# Crystals of four elements: identification of a crystal with a target maximum zone-centre phonon frequency without LO shift

This section searches 11 crystals of four elements for a maximum zone-centre phonon frequency without LO shift of 736.8 cm⁻¹, within 20.0 cm⁻¹. Calculations are done individually with SevenNet, using SevenNet-l3i5. Values of mean nearest-neighbour distance for each candidate, from earlier calculations, are listed below.

```
candidate           mean nearest-neighbour distance (Å)
FeCoNi2B4 (Pm)                                   1.9561
TaNbAg2O6 (C2)                                   2.0087
Ti2SnPbO6 (R-3)                                  2.0014
ZrHf2TiN4 (I-4m2)                                2.2303
Fe3NiPtIr (P4mm)                                 2.4678
MgTi2GeO6 (R3)                                   1.9391
MnWMoB2 (Cmmm)                                   2.1557
Mn3In2Re3C2 (P4mm)                               2.1431
Cd4TeSeS2 (P3m1)                                 2.6232
CaHf2SnO6 (Amm2)                                 2.0763
CoNiSiGe (P2_1/m)                                2.3009
```

The selection uses a trend from earlier results for crystals of four elements: where the mean nearest-neighbour distance is larger, the maximum zone-centre phonon frequency without LO shift is mostly lower.

Starting with ZrHf2TiN4, the result is 537.1 cm⁻¹.

The result falls short of the target. The next candidate has a smaller mean nearest-neighbour distance: TaNbAg2O6 (2.0087 Å), which gives 729.8 cm⁻¹.

With this result the target of 736.8 cm⁻¹ is met. This is the crystal sought.